Problem: which of 11 crystals that contain silicon has an effective hole mass of 2.443 mₑ, within 0.070 mₑ? We calculate the effective hole mass one candidate at a time, with PBE in CP2K. Before starting, we collect the band gap of each candidate. These results come from earlier calculations and appear in the table below.

| candidate | structure | band gap (eV) |
|---|---|---|
| In2SiGeO7 | Pm | 1.58 |
| La2SiPbO6 | I4/m | 1.79 |
| Si2GeSn3N8 | Pm | 1.32 |
| SiGe2SnO8 | P3 | 2.67 |
| Si11C | C2 | 0.42 |
| Ti3Si3N8 | R-3m | 1.05 |
| Y2Si3P4O3 | P-42_1m | 1.30 |
| Zr3Hf3Si2O16 | C2 | 4.15 |
| Si2GeCO8 | P3 | 3.89 |
| ZrSi2GeO8 | Pm | 1.49 |
| Hf2SiGeO8 | Immm | 1.47 |

Earlier results for crystals that contain silicon show a trend. Those with a larger band gap mostly have a larger effective hole mass. We use this to guide the choice. First we take ZrSi2GeO8. Its effective hole mass is 1.766 mₑ. Too low. Next comes La2SiPbO6, with a larger band gap of 1.79 eV. It yields 2.001 mₑ. The linear estimate gives a band gap of 2.35 eV. The best match left is SiGe2SnO8, at 2.67 eV. The calculation gives 2.482 mₑ. This lies within the tolerance. The search therefore stops at this crystal.